### Ca3LaGe8 (P-4m2): the biaxial strain in the (100) plane needed for a wanted volume per atom

Question: what biaxial strain in the (100) plane gives Ca3LaGe8 (P-4m2) a volume per atom of 23.029 Å³, within 0.010 Å³? The runs below use PET-OMAD-S as implemented in UPET 0.3.1. Runs are available at -0.5, 0, +0.5 and +1 % and at no other settings.

The first run, at 0 %, gives 22.978 Å³. So far the result is too low. Because stretching a crystal usually gives it more volume, the next run used +1 %. It gives 23.117 Å³. Drawing a straight line through the last two results puts the target near +0.37 %. At +0.5 %, the nearest setting, I obtain 23.022 Å³. The value is close enough to 23.029 Å³, so I end the search after three runs.